### Finding the biaxial strain in the (11-20) plane that sets the density of HgZnTe2 (R3m)

The question is at which biaxial strain in the (11-20) plane the density of HgZnTe2 (R3m) reaches 6.394 g/cm³, within 0.010 g/cm³. Calculations with MACE-MPA-0 in MACE answer it. Runs are available only at 0, +1.2, +2.4 and +3.6 %.

The first run, at 0 %, gives 6.495 g/cm³. So far the result is too high. Because stretching a crystal usually lowers its density, the search moved to +2.4 %. That run gave 6.302 g/cm³.

A straight line through the last two runs reaches the target at about +1.3 %. The nearest available setting is +1.2 %. It gives 6.399 g/cm³. The search finished after three runs. The last result is within the tolerance.